My aim was to find the pressure for which the lattice parameter a of Si5Ge3Sn2 (R3m) comes to 3.947 Å with an accuracy of 0.002 Å. I did this with PBEsol in VASP 6.6.1. I could only run the calculations at 0, 0.5, 1 and 2 GPa.

At 0 GPa, where I began, the value came out as 3.997 Å.

The value so far was too high. Since pressure usually shortens the lattice parameters, I moved to 0.5 GPa, which gave 3.985 Å.

I drew a straight line through my last two results, which crosses the target near 2.08 GPa. The nearest setting available was 2 GPa, giving 3.948 Å.

Because this result is within the tolerance of the target, I did not need any further runs.